The question is which of 10 films with (100) faces that contain tin has a work function within 0.020 eV of 4.339 eV. Calculations with PBE in VASP are made for one candidate after another. The table below lists the mean nearest-neighbour distance for each candidate. The values come from earlier calculations.

| candidate | crystal structure | film | mean nearest-neighbour distance (Å) |
|---|---|---|---|
| SnSb(100) | I-4m2 | 15.1 Å | 3.082 |
| AuSn2Pb2(100) | Aea2 | 13.9 Å | 2.879 |
| Cu2AuPdSn2(100) | I4mm | 4.0 Å | 2.615 |
| Cu2AgSn(100) | Ama2 | 4.4 Å | 2.653 |
| Sn4PbSe5(100) | I4/mmm | 6.5 Å | 2.856 |
| Ni3Sn(100) | Pmmn | 8.5 Å | 2.557 |
| Ni2CuSn(100) | Ama2 | 8.6 Å | 2.558 |
| NiCuAgSn(100) | Pmn2_1 | 4.5 Å | 2.630 |
| CoNi3Si3Sn(100) | – | 8 Å, Sn at the surface | 2.307 |
| SnSiO4(100) | C2 | 5.0 Å | 1.743 |

Earlier results for films with (100) faces that contain tin show that those with a larger mean nearest-neighbour distance mostly have a smaller work function. This guides the choice of candidates.

NiCuAgSn(100) is calculated first. The result is 4.272 eV.

A result that is too low calls for a smaller mean nearest-neighbour distance. The candidate Cu2AuPdSn2(100) has 2.615 Å. It yields 4.300 eV.

Since the result is too low, Ni3Sn(100) is chosen next for its smaller mean nearest-neighbour distance of 2.557 Å. It yields 4.717 eV.

The result is above the target. The next candidate, Ni2CuSn(100), has a larger mean nearest-neighbour distance of 2.558 Å and gives 4.639 eV.

The search ended after four runs without a match. The results so far and the rule that guided the search place the wanted crystal at a mean nearest-neighbour distance between 2.558 Å and 2.615 Å. None of the untried candidates has a mean nearest-neighbour distance in that interval. The closest result was that of Cu2AuPdSn2(100), at 4.300 eV.